## Which of the crystals that contain magnesium has the wanted shear modulus

Using SevenNet-l3i5 in SevenNet, we calculate the shear modulus of 11 crystals that contain magnesium one by one until we find a shear modulus of 15.3 GPa within 2.0 GPa.

Before starting, it helps to collect what earlier calculations tell us about the formation energy of each candidate:

```
candidate     structure  formation energy (eV/atom)
Mg2Al5           I4/mmm                      0.0066
MgZnCd2Hg2O6         Cm                     -1.0410
Mg3Cu2O5         I4/mmm                     -1.7962
MgTeH2O5           C2/c                     -1.3332
MgCdSn2O6            R3                     -1.7475
MgSnP2             P3m1                     -0.2799
MgCd2Se2S         I-4m2                     -0.8331
MgZn2CdO4          Amm2                     -1.5826
MgZnO2           Pmc2_1                     -2.0387
MgCdPb2N4           I-4                      0.3700
MgZnCdO3           P3m1                     -1.6402
```

For crystals that contain magnesium, earlier results suggest a simple rule: a higher formation energy usually means a lower shear modulus. We let this rule steer the search.

Our first candidate, MgTeH2O5, gives 21.8 GPa.

That is too high, so the next candidate has a higher formation energy: MgCd2Se2S, with -0.8331 eV/atom. It gives 16.6 GPa.

That makes it the crystal we set out to find.